Which of 9 films that contain calcium comes to a surface energy of 1.05 J/m², within 0.03 J/m²? Calculations with PBE in GPAW 26.7.0, made one candidate at a time, answer this. The mean nearest-neighbour distance of each candidate is known from earlier calculations and is listed in the following table.

```
candidate	crystal structure	film	mean nearest-neighbour distance (Å)
CaCo2P2(100)	I4/mmm	5.8 Å	2.307
Ca2As(100)	I4/mmm	9.2 Å	2.969
CaCl2(111)	fluorite	7.6 Å	2.913
CaTa2O6(100)	P4_2/mnm	9.8 Å	1.967
CaGa2C2(110)	P2/m	5.1 Å	2.091
CaAl2GaAs(11-20)	P3m1	8.5 Å	2.657
CaGa3Si(100)	I4mm	9.0 Å	2.676
CaBe2Ge2(100)	P4/nmm	10.1 Å	2.476
Cs2CaZnBr6(110)	Fm-3m	11.8 Å	2.833
```

In earlier results for films that contain calcium, those with a larger mean nearest-neighbour distance mostly had a lower surface energy. I relied on this when choosing the next candidate. A first calculation for Ca2As(100) gave 0.53 J/m². With the result too low, a smaller mean nearest-neighbour distance was called for, and CaBe2Ge2(100) (2.476 Å) came next, giving 0.91 J/m². I estimated the required mean nearest-neighbour distance at about 2.294 Å with a straight line through the last two points. CaCo2P2(100), at 2.307 Å, was the closest match left and gave 1.32 J/m². The results and the search rule place the wanted crystal at a mean nearest-neighbour distance between 2.307 Å and 2.476 Å. Because no untried candidate lies in that range, the search ends here after three runs. Of the crystals computed, CaBe2Ge2(100) came nearest, at 0.91 J/m².